Using the unnamed code and PBEsol, the band gap of 12 films that contain lead is calculated one candidate at a time until a value of 0.51 eV within 0.10 eV is found. Listed below is the mean nearest-neighbour distance of every candidate, as known from earlier calculations.

| candidate | crystal structure | film | mean nearest-neighbour distance (Å) |
|---|---|---|---|
| Ga2Pd4PbSb(100) | – | 7 Å, Pb at the surface | 2.533 |
| K2Ge2Pb2O7(10-10) | P-3 | 15.0 Å | 1.966 |
| TaPbSe2(11-20) | P-6m2 | 3.4 Å | 2.642 |
| Cu3Sn2Pb3(0001) | – | 11 Å, Cu at the surface | 2.683 |
| MgPbO3(11-20) | R3c | 10.8 Å | 2.059 |
| Ba2SnPbO6(100) | – | 9 Å, O at the surface | 2.156 |
| CdPbTe2(11-20) | R-3m | 4.5 Å | 2.830 |
| PbClF(100) | P4/nmm | 4.1 Å | 2.473 |
| Pt4Si2GePb(100) | – | 7 Å, Pb at the surface | 2.437 |
| SnPb3O6(11-20) | R-3 | 5.9 Å | 2.090 |
| PbO2(010) | Pbcn | 5.9 Å | 2.113 |
| Nb5Cd9Pb6(111) | – | 12 Å, Pb at the surface | 2.953 |

For films that contain lead, earlier results indicate that the band gap is mostly smaller where the mean nearest-neighbour distance is larger. Candidates are chosen accordingly.

For Pt4Si2GePb(100), the first candidate, a band gap of 0.00 eV is obtained. A smaller mean nearest-neighbour distance is sought because the last value is too low. The candidate Ba2SnPbO6(100) (2.156 Å) is taken and gives 0.50 eV. This result is close enough to 0.51 eV, and the crystal is taken as the one sought. In total, two runs were made.